The question considered is which of 14 crystals that contain chromium reaches a maximum atomic spin moment of 2.870 μB, with a tolerance of 0.050 μB. The maximum atomic spin moment is computed candidate by candidate, with r2SCAN in the unnamed code.

Each candidate's mean nearest-neighbour distance has already been calculated. The values are given in the table below.

```
candidate          mean nearest-neighbour distance (Å)
BaHfCr2O7 (Imma)                                1.9806
TiCrSiC3 (P3m1)                                 1.9275
CrWPO (P4/nmm)                                  2.2045
Cr2FeTe4 (spinel)                               2.6552
TiTa2CrO8 (Imm2)                                1.9699
TaCrC2 (P4/mmm)                                 2.1653
Cr2AlN (P6_3/mmc)                               2.1777
TiNbCr2O8 (Cmmm)                                1.9469
KCrS2 (R-3m)                                    2.6177
TiCrMo2N4 (P2/m)                                2.0920
CrBiO3 (R3c)                                    2.0484
Ti3Cr2N5 (C2/m)                                 2.0760
Cr2FeS4 (spinel)                                2.3306
CrPdPt2 (P4/mmm)                                2.7508
```

Among crystals that contain chromium, a larger mean nearest-neighbour distance has mostly gone with a larger maximum atomic spin moment in earlier results, and the search uses this as a guide. Calculated first, TaCrC2 has a maximum atomic spin moment of 2.286 μB. Too low, so the search moves to a larger mean nearest-neighbour distance. KCrS2, with 2.6177 Å, gives 2.848 μB. The search therefore ends with this crystal, having required two runs in total.